The aim is to find the strain along [010] under uniaxial stress that brings the volume per atom of SnPbSe2 (Amm2) to 26.16 Å³, within 0.02 Å³. Each run is an LDA calculation in SIESTA. For reference, the available settings are -1, 0, +1 and +2 %, and no others.

At 0 %, the first calculation yields 26.19 Å³.

So far the result is too high, and stretching a crystal usually gives it more volume. The search therefore continues with -1 %, and the value becomes 26.10 Å³.

No setting meets the target of 26.16 Å³. The neighbouring settings -1 % and 0 % give results on either side of it, and both fall outside the tolerance. Of these, 0 % comes closest at 26.19 Å³. Interpolating linearly, the target would be reached at about -0.3 %.